We look for the biaxial strain in the (0001) plane that brings the effective hole mass of LaN3O6 (R3m) to 2.317 mₑ, allowing a tolerance of 0.030 mₑ. The calculations use PBEsol in SIESTA 5.4.2. Calculations are available only at -3.6, -2.4, -1.2 and 0 %, so the answer has to be one of these settings.

A first calculation at -3.6 % yields 2.123 mₑ. Starting from the end of the range gave a value that was too low. That leaves settings on one side only. With -2.4 % the result is 2.329 mₑ. This lies within the tolerance, so 2.317 mₑ counts as reached after two runs in total.